**Tuning the minimum direct gap of Al2AsP (P3m1) through the biaxial strain in the (11-20) plane**

To find the biaxial strain in the (11-20) plane that gives Al2AsP (P3m1) a minimum direct gap of 1.72 eV (within 0.03 eV), I ran CP2K with PBE+D3 at several settings. The calculations can only be done at -4.5, -3, -1.5 and 0 %, so those are the values to pick from.

I started at 0 %. That gave 1.85 eV.

The value from the first run was too high, and that run already used an extreme setting. So the search can only go one way. -1.5 % comes next and gives 1.72 eV. This lies within the tolerance of the target. The search took two runs.